Which of 13 crystals of four elements has an effective electron mass of 0.54 mₑ, within 0.03 mₑ? We calculate the effective electron mass one candidate at a time with r2SCAN in VASP. All crystal structures had been relaxed with PBE prior to these calculations.

The band gap of each candidate is known from earlier calculations, as listed below.

```
candidate,band gap (eV)
AlGaIn2O6 (P-6m2),2.2
Hf2GeSnO8 (Cmm2),2.9
Si2Ge3SnN8 (Pm),2.5
SrCaZr2O6 (P4/mmm),3.8
Sr2HfSnO6 (I4/m),4.6
Na2SnI3Br3 (Fmm2),0.8
LaYAl2O6 (R32),5.1
KZr2BiO6 (Amm2),3.9
ZrHfGe2O8 (C2/m),1.9
Ba2NbBiO6 (Fm-3m),2.6
Ba2SrZr3O9 (Amm2),3.7
KPb2IO6 (Fm-3m),2.6
MgCdPb2O6 (R3),0.7
```

Earlier results show that crystals of four elements with a larger band gap mostly have a larger effective electron mass. The selection follows this trend.

1. The calculation begins with LaYAl2O6 and yields 1.27 mₑ.
2. The result exceeds the target. Next is AlGaIn2O6, with a smaller band gap of 2.2 eV, which yields 0.25 mₑ.
3. From a straight line through the last two points, the target lies at a band gap near 3.0 eV. We calculate Hf2GeSnO8 (2.9 eV) and obtain 0.42 mₑ.
4. The linear estimate is a band gap of about 3.4 eV. Ba2SrZr3O9, whose band gap is 3.7 eV, comes nearest and gives 0.54 mₑ.

This crystal fulfils the requirement, and the search is complete after four runs.